**Matching a wanted surface energy within a set of films with (10-10) faces**

The task is to find, among 17 films with (10-10) faces, a crystal with a surface energy of 0.884 J/m², within 0.100 J/m². We calculate the surface energy for one candidate after another, with LDA in VASP. Before starting, it helps to recall the mean nearest-neighbour distance of the candidates, known from earlier calculations:

| candidate | crystal structure | film | mean nearest-neighbour distance (Å) |
|---|---|---|---|
| GaP(10-10) | wurtzite | 9.9 Å | 2.29 |
| AgAuSn2(10-10) | P-3m1 | 3.7 Å | 2.69 |
| NiPt(10-10) | R-3m | 3.8 Å | 2.45 |
| CuO(10-10) | wurtzite | 10.8 Å | 1.86 |
| Sc2VN3(10-10) | P-3m1 | 10.5 Å | 2.03 |
| CoSn(10-10) | P6/mmm | 10.5 Å | 2.52 |
| HfTi2CN2(10-10) | P-3m1 | 10.6 Å | 2.04 |
| Zr2HfN3(10-10) | P-3m1 | 11.0 Å | 2.15 |
| PdSb(10-10) | NiAs type | 3.5 Å | 2.63 |
| MgTe(10-10) | NiAs type | 14.7 Å | 2.89 |
| SmTe(10-10) | NiAs type | 3.8 Å | 3.07 |
| Mg2ZnO3(10-10) | P-3m1 | 10.3 Å | 1.97 |
| MoN(10-10) | NiAs type | 10.0 Å | 2.10 |
| AlN(10-10) | wurtzite | 5.4 Å | 1.78 |
| MgSn2Br6(10-10) | P-31m | 6.1 Å | 2.67 |
| AlInS3(10-10) | P6_3/mmc | 10.2 Å | 2.38 |
| CuPtSn2(10-10) | P-3m1 | 7.0 Å | 2.60 |

Among films with (10-10) faces, a larger mean nearest-neighbour distance has mostly gone together with a lower surface energy in earlier results. This helps us decide which candidate to try next. For AgAuSn2(10-10), the first crystal we calculate, the surface energy is 0.705 J/m². Since the value is too low, the next candidate should have a smaller mean nearest-neighbour distance. We take PdSb(10-10), with 2.63 Å, which gives 0.896 J/m². This is close enough to the target, so we have found the crystal in question.